**Which of the crystals that contain aluminium has the wanted effective hole mass**

We look for a crystal among 13 crystals that contain aluminium whose effective hole mass is 0.83 mₑ, to within 0.03 mₑ. Candidates are calculated one by one with PBE in VASP.

Earlier calculations give the band gap for every candidate, as shown in the following table.

```
candidate	band gap (eV)
Sc2AlInN4 (I-4m2)	1.47
Al3GaSbAs3 (R3m)	0.56
ScAl2N3 (Cc)	2.94
Al5Sb3As2 (I-4m2)	1.06
AlGa2SbP2 (I-4m2)	0.44
La2CrAlO6 (R-3)	1.81
Al2GaIn3N6 (C2/m)	1.14
Al3GaSbAs2P (Amm2)	0.65
Al3B3PN5 (P3m1)	0.36
Al3Ga2As3P2 (Imm2)	1.36
AlBiO3 (C2/m)	1.44
AlGa2SbAs2 (Cm)	0.31
AlGa4Sb2AsP2 (Cm)	0.32
```

For crystals that contain aluminium, earlier results suggest that a larger band gap usually comes with a larger effective hole mass, and the search follows this. The search begins with Al3GaSbAs3, and the result is 0.15 mₑ. Since the value falls short of the target, Al3Ga2As3P2 was taken next because of its larger band gap of 1.36 eV. The result is 0.33 mₑ. Too low. Moving to a larger band gap, the search takes La2CrAlO6, at 1.81 eV, which returns 2.75 mₑ. A straight line through the two latest results meets the target at a band gap of about 1.45 eV, so the next candidate is AlBiO3, at 1.44 eV. It yields 0.83 mₑ. This crystal is the one the search was for. It took four runs to find it.